Which of 12 crystals that contain chromium has a volume per atom of 18.593 Å³, within 0.400 Å³? The volume per atom is calculated for one candidate at a time with PBEsol in GPAW.

Each candidate's mean atomic mass, known in advance, is given below.

```
candidate	mean atomic mass (u)
LaCrGe3 (P6_3/mmc)	81.76
CrWO6 (P4/mmm)	41.48
TiCrP (P-62m)	43.61
MnCr4FeB4 (P4/m)	36.20
CrCo2Si (Heusler)	49.49
MnCr2CoGe2 (P3m1)	60.52
TiCrAlC (P3m1)	34.71
V2CrFe (P4/mmm)	52.43
CrBe2Co (Heusler)	32.24
Cr2CoO4 (spinel)	32.42
CrSi2 (P6_222)	36.06
CrCuSe2 (R3m)	68.37
```

In earlier results for crystals that contain chromium, those with a higher mean atomic mass mostly showed a larger volume per atom. Candidates are chosen with this in mind.

The first candidate, CrCo2Si, gives a volume per atom of 10.858 Å³.

Too low, so the search turns to a higher mean atomic mass, choosing LaCrGe3 (81.76 u), which gives 18.408 Å³.

It is thus the crystal sought, found after two runs.